Sought here is the share of Mn replaced by V that gives Mn3GaCo4 (I4/mmm) a density of 8.545 g/cm³ within 0.030 g/cm³. The values come from r2SCAN in VASP. Runs are possible only at 0, 66.7, 83.3 and 100 %.

The search begins at 83.3 %, with a result of 8.067 g/cm³. Since the value is too low and a single run cannot tell the direction, 0 % is tried next, giving 8.527 g/cm³. The target of 8.545 g/cm³ is met within the tolerance, and the search is complete after two runs.